Using ABINIT 10.8.3 with PBE, we determine the biaxial strain in the (0001) plane at which the minimum direct gap of Si3N4 (P31c) comes to 4.21 eV, allowing a tolerance of 0.05 eV. Runs are limited to -2.4, -1.2, 0, +1.2 and +2.4 %, and no intermediate settings are available.

At −2.4 %, the starting point, the result is 5.16 eV.

A value that is too high at the outermost setting leaves only one direction for the search. The next run therefore used 0 %, and the value obtained was 4.72 eV.

The last two results define a straight line that meets the target at about +2.8 %. At +2.4 %, the nearest setting available, the value is 4.18 eV.

The target value is thus reached within the tolerance, and the search ends at this point.